# In2Co (Fddd): the pressure required for a given lattice parameter c

What pressure brings the lattice parameter c of In2Co (Fddd) to 17.2351 Å, within 0.0200 Å? This was settled by calculations with PBEsol, using the unnamed plane-wave code. No runs can be made at settings other than 0, 2.5, 5, 7.5 and 10 GPa.

A value of 17.3307 Å was obtained from the first run, at 5 GPa. So far the value is too high. The next setting, 7.5 GPa, was picked on the side indicated by the fact that pressure usually shortens the lattice parameters, and it gave 17.2303 Å.

The target of 17.2351 Å is met within the tolerance, so no further runs were needed. From interpolation between the runs, about 7.38 GPa would be needed for exactly 17.2351 Å.